**Selecting a crystal from crystals that contain nitrogen by its density**

To find which of 13 crystals that contain nitrogen reaches a density of 3.4 g/cm³ within 0.3 g/cm³, the candidates are calculated in turn with PBE in the unnamed code.

The search is guided by the mean atomic mass, which is known for each candidate and listed here.

```
candidate     structure  mean atomic mass (u)
TaNbCN             Pmm2                  75.0
YScInN3            Amm2                  48.5
YAl2GaN4         I4/mmm                  33.6
RuMoN             I-4m2                  70.3
HfNbN2            P-6m2                  74.9
SnPN3              Amm2                  38.3
Ti2MoN3            Immm                  39.0
ZrSiN2O            P2_1                  32.7
TiTaN2         I4_1/amd                  64.2
ZrNbVN3            I4mm                  46.2
ScIn2N3          Cmc2_1                  52.8
Sc2Al2GaInN6         Cm                  34.4
Ga4P3N              R3m                  48.2
```

In earlier results for crystals that contain nitrogen, the density mostly rises with the mean atomic mass, so that a higher mean atomic mass goes with a higher density. The candidates are chosen accordingly.

The first candidate is YScInN3, with a calculated density of 5.2 g/cm³.

The result is above the target. The search therefore moves to a crystal with a lower mean atomic mass, SnPN3 (38.3 u), which gives 4.5 g/cm³.

The last result exceeds the target, so ZrSiN2O is calculated next, with a lower mean atomic mass of 32.7 u. It gives 3.4 g/cm³.

With this result inside the tolerance, the crystal is identified, and the workflow stops after three runs.